**Screening crystals that contain sulfur by effective hole mass**

The question is which of 11 crystals that contain sulfur has an effective hole mass of 0.35 mₑ, within 0.04 mₑ. We calculate the effective hole mass one candidate at a time, with r2SCAN in GPAW 26.7.0. From earlier calculations we already know the minimum direct gap of every candidate. They are collected here.

```json
[
  {"candidate": "Mg2BeCd2HgS6", "structure": "Pm", "minimum direct gap (eV)": 2.102},
  {"candidate": "Ga2HgS4", "structure": "Ama2", "minimum direct gap (eV)": 1.054},
  {"candidate": "Ga2GeS", "structure": "I-42d", "minimum direct gap (eV)": 1.175},
  {"candidate": "Li2S3", "structure": "Cmc2_1", "minimum direct gap (eV)": 2.302},
  {"candidate": "Cd7Te5SeS", "structure": "Cm", "minimum direct gap (eV)": 0.921},
  {"candidate": "HgPtS2", "structure": "P3m1", "minimum direct gap (eV)": 1.009},
  {"candidate": "MgPbSeS", "structure": "P-6m2", "minimum direct gap (eV)": 1.422},
  {"candidate": "Lu2S3", "structure": "R-3c", "minimum direct gap (eV)": 3.204},
  {"candidate": "ZnPb3SeS3", "structure": "Pm", "minimum direct gap (eV)": 1.761},
  {"candidate": "MgZrS3", "structure": "Cm", "minimum direct gap (eV)": 0.745},
  {"candidate": "Li3NbS4", "structure": "P-43m", "minimum direct gap (eV)": 3.397}
]
```

Among crystals that contain sulfur, a larger minimum direct gap has mostly gone with a larger effective hole mass in earlier results. We use this to decide which candidate to try. We start with Ga2GeS, which gives 0.26 mₑ. Too low. The next candidate, MgPbSeS, has a larger minimum direct gap of 1.422 eV and gives 0.34 mₑ. So this is the crystal in question, and no further candidates need to be checked.